Target: a lattice parameter c of 10.16 Å for In4SiO8 (C2/m), within 0.01 Å, to be reached by adjusting the pressure. Runs use MACE-MPA-0 in MACE. We can run at 0, 1.5, 3 and 4.5 GPa, nothing in between.

At 4.5 GPa the result is 10.11 Å. Pressure usually shortens the lattice parameters. With the current value too low, that points to 1.5 GPa, which gives 10.21 Å. Following a straight line through the last two runs, about 3.0 GPa should hit the target. At 3 GPa, the nearest setting available, the result is 10.16 Å. This is within the tolerance, so the search ends.